### Matching a prescribed change in volume per atom within point defects in crystals that contain zinc

Among 10 point defects in crystals that contain zinc, one with a change in volume per atom of -0.9 % within 0.2 % is sought. Candidates are calculated one after another using r2SCAN+SOC in the unnamed code.

The distance to the site's neighbours of every candidate is known from earlier calculations and is given in the following table.

\begin{tabular}{lrrr}
\hline
candidate & crystal structure & defect & mean distance to neighbours (Å) \\
\hline
ZnAlPS & R3m & B-doped, cell of 64 atoms & 2.034 \\
ZnGeAs2 & I-42d & Te-doped, cell of 32 atoms & 2.679 \\
ZnCu2GeSe4 & I-42m & Al-doped, cell of 32 atoms & 2.415 \\
ZnCdSn2As4 & I-4 & In-doped, cell of 40 atoms & 2.654 \\
Zn2GeSnN4 & Pc & Ga-doped, cell of 32 atoms & 1.935 \\
Zn2Si2As3P & C2 & Te-doped, cell of 32 atoms & 2.625 \\
ZnGeO3 & R3c & In-doped, cell of 40 atoms & 2.117 \\
Cu2ZnSnS4 & I-4 & Ti-doped, cell of 40 atoms & 2.306 \\
Zn3P2 & P4\_2/nmc & Ga-doped, cell of 40 atoms & 2.429 \\
ZnGeSb2 & I-42d & Cd-doped, cell of 32 atoms & 2.764 \\
\hline
\end{tabular}

In earlier work on point defects in crystals that contain zinc, crystals with a larger distance to the site's neighbours were mostly found to have a larger change in volume per atom. The search uses this tendency to select candidates.

1. The first candidate is Ga-doped Zn3P2, with a change in volume per atom of 0.4 %.
2. The value lies above the target. The search therefore moves to Ti-doped Cu2ZnSnS4, with a smaller distance to the site's neighbours of 2.306 Å, and obtains -1.0 %.

The result matches the target of -0.9 % within the tolerance, so this is the crystal that was looked for.